# Maximum zone-centre phonon frequency without LO shift among crystals that contain lithium

Among 9 crystals that contain lithium, which has a maximum zone-centre phonon frequency without LO shift of 559.27 cm⁻¹, within 10.00 cm⁻¹? We calculate the maximum zone-centre phonon frequency without LO shift for one candidate after another with PET-OMat-S in UPET 0.3.1. From earlier calculations, the candidates have the following mean nearest-neighbour distance:

```
candidate  structure  mean nearest-neighbour distance (Å)
Li3Au5          P3m1                                2.736
LiRhO2          R-3m                                2.104
Li3VNi3O8       R-3m                                1.965
LiCd           Fd-3m                                2.923
KLi2CuS2       P-6m2                                2.724
Li2CdPd      Heusler                                2.715
Li2P2C        I4/mmm                                2.031
Li2GeTe3        Imm2                                2.650
LiBeAs        P4/nmm                                2.435
```

The choice is guided by a trend seen in earlier results for crystals that contain lithium: a larger mean nearest-neighbour distance mostly comes with a lower maximum zone-centre phonon frequency without LO shift.

The first run concerns Li3Au5 and gives 393.79 cm⁻¹. The result falls short of the target. We therefore choose LiBeAs, whose mean nearest-neighbour distance is smaller (2.435 Å), and obtain 552.58 cm⁻¹. The condition is satisfied, and the search is complete after two runs.